Setting the biaxial strain in the (001) plane to reach a wanted strain normal to the plane for W2MoO9 (Cmmm)

Let us find the biaxial strain in the (001) plane at which W2MoO9 (Cmmm) reaches a strain normal to the plane of 0.077 %, to within 0.020 %. We try settings one at a time, calculating each with SIESTA at the PW91 level. For this exercise, a calculation can be done at -1.6, -0.8, +0.8 and +1.6 %, but not in between or beyond these values.

Our first try is at +1.6 %, and it comes out at -0.159 %.

The value so far is too low. Since a crystal that is stretched in a plane usually gets thinner across it, the next setting should be -0.8 %. It gives 0.083 %. This meets the target of 0.077 % within the tolerance, which took two runs in all.